We want to know the strain along [100] under uniaxial stress for which the maximum zone-centre phonon frequency without LO shift of RbLiSe (P4/nmm) comes to 359.5 cm⁻¹ within 0.5 cm⁻¹. Calculations with PBEsol, carried out in VASP, will tell us. You are limited to the settings -2.4, -1.2, 0, +1.2 and +2.4 %, and no runs can be made at values in between.

The first calculation, at +1.2 %, yields 354.2 cm⁻¹. Because the result is too low and a single run says nothing about the direction, we add a run at 0 %. The result is 357.7 cm⁻¹. The result improved but did not reach the target, so we continue to -2.4 %, where the calculation gives 361.9 cm⁻¹. Fitting a straight line through the last two runs, we expect the target at about -1.0 %, so the next run is at -1.2 %, the nearest possible setting. It gives 359.2 cm⁻¹. Since the value now falls within the tolerance, no further runs are needed, and the search finishes after four runs.